Which share of As replaced by Sb brings the lattice parameter a of AlInAsP (P3m1) to 4.245 Å within 0.007 Å? Runs with PET-OMat-S in UPET answer this. We can only run the calculations at 0, 33.3, 66.7 and 100 %.

The first run, at 33.3 %, gives 4.162 Å. Below target. With only one run the direction is unclear, so we test 0 %, which gives 4.116 Å. A straight line through the last two runs reaches the target near 93 %. The closest available setting is 100 %, which gives 4.247 Å. This is within the tolerance, so the search ends.